We are given 14 crystals that contain arsenic. We look for one whose minimum direct gap equals 0.46 eV to within 0.10 eV. Each candidate is calculated separately with PBEsol in Quantum ESPRESSO 7.5.

Before starting, we collect the formation energy of each candidate. These results come from earlier calculations and appear in the table below.

```
candidate	formation energy (eV/atom)
YAsO4 (I4_1/amd)	-2.41
AlIn4As3P2 (I-4m2)	-0.24
AlGa3SbAs3 (Pm)	-0.27
KMgAs (P4/nmm)	-0.68
Ag3AsS4 (I-42m)	-0.08
Al2GaSb2As (I-4m2)	-0.20
ZnAgAsO4 (I-4)	-1.03
SiAs2O7 (P6_3/m)	-1.56
Al4GaAsP4 (Cm)	-0.51
AlGa4As4P (I-4m2)	-0.35
Al2Ga3Sb4As (Cm)	-0.15
Al8AsP7 (R3)	-0.42
Al2InAsP2 (I-4m2)	-0.40
Al5Ga2As7 (C2)	-0.40
```

Earlier results for crystals that contain arsenic show a trend. Those with a higher formation energy mostly have a smaller minimum direct gap. We use this to guide the choice. We start with Al5Ga2As7. The calculation gives 1.39 eV. We are above the target. We therefore move to a higher formation energy. The candidate Ag3AsS4 has -0.08 eV/atom and gives 0.19 eV. A linear estimate from the last two results suggests a formation energy of about -0.15 eV/atom. Among those left, Al2Ga3Sb4As is nearest, at -0.15 eV/atom. Its result is 0.42 eV. This lies within the tolerance. The search therefore stops at this crystal.